Target: a maximum atomic spin moment of 2.247 μB for FeCo3 (Pmm2), within 0.005 μB. The setting varied is biaxial strain in the (001) plane, and each run is carried out with PBEsol in VASP 6.6.1. Calculations can be carried out only at -1, -0.5, 0, +0.5 and +1 %, so any answer is restricted to these settings.

At 0 %, the initial run yields 2.305 μB. The result exceeds the target. To establish the direction, a further run is made at +0.5 %, returning 2.328 μB. A linear estimate from the last two results puts the target at roughly -1.26 %, so the next run is at -1 %. It gives 2.244 μB. As this falls within the tolerance, the search is complete after three runs.